Finding a crystal with a chosen maximum zone-centre phonon frequency without LO shift among crystals of space group Imm2

The task is to pick from 12 crystals of space group Imm2 the one whose maximum zone-centre phonon frequency without LO shift comes within 20.0 cm⁻¹ of 707.1 cm⁻¹. Calculations with PET-OMAD-S in UPET are run for one candidate at a time.

For each candidate, the bulk modulus has been calculated before, and we gather these values in the table below.

| candidate | bulk modulus (GPa) |
|---|---|
| HfTaVC3 | 261.2 |
| Hg3TeSeS | 48.4 |
| VWN2 | 346.1 |
| Hf4NbC3N2 | 249.2 |
| Si4SnC5 | 193.2 |
| Al3AsPN | 100.3 |
| Ga2InAs3 | 58.7 |
| Ga2InP3 | 73.2 |
| AlIn2SbAs2 | 52.5 |
| Al5AsP4 | 79.4 |
| In2BAsP2 | 77.7 |
| Ga3AsPN | 94.1 |

Among crystals of space group Imm2, earlier results show that a higher bulk modulus mostly goes with a higher maximum zone-centre phonon frequency without LO shift. This trend helps us decide which candidate to try next.

First we calculate Ga3AsPN and obtain a maximum zone-centre phonon frequency without LO shift of 453.1 cm⁻¹. We are below the target and therefore move to a higher bulk modulus. For Hf4NbC3N2, at 249.2 GPa, we find 644.4 cm⁻¹. The value lies below the target, so the next candidate should have a higher bulk modulus. We take HfTaVC3, with 261.2 GPa, and obtain 711.0 cm⁻¹. The result meets the condition, so this is the crystal sought, found after three runs.